Picking one of the crystals that contain aluminium by its effective hole mass

Here we search among crystals. There are 11 crystals that contain aluminium to choose from. We want an effective hole mass of 0.79 mₑ (within 0.03 mₑ). Each calculation uses SIESTA 5.4.2 with PBE and covers one candidate.

We already know the band gap of every candidate from earlier calculations. Here they are.

```
candidate               band gap (eV)
Al3Ga2In3As6P2 (Pm)              0.59
Cs2AlInBr4Cl2 (I4/mmm)           2.13
Al2GaIn2P5 (C2)                  1.69
Li3AlGaInO6 (Cm)                 3.03
Al3Sb2P (I-4m2)                  0.87
Al3As2P (Imm2)                   1.51
LuYAl2O6 (P4/mmm)                2.94
LuAl2GaS6 (R3)                   1.75
AlCuSe2 (I-42d)                  1.10
Al6P5N (P31m)                    1.54
Al6Sb4AsP (C222)                 0.93
```

In earlier results for crystals that contain aluminium, band gap and effective hole mass mostly rise together. So we pick candidates by their band gap.

1. We start with Al6Sb4AsP. The result is 0.20 mₑ.
2. Since the value is too low, a crystal with a larger band gap is chosen next. This is Cs2AlInBr4Cl2, with 2.13 eV, and it gives 0.80 mₑ.

This crystal meets the target, 0.79 mₑ, and we stop after two runs.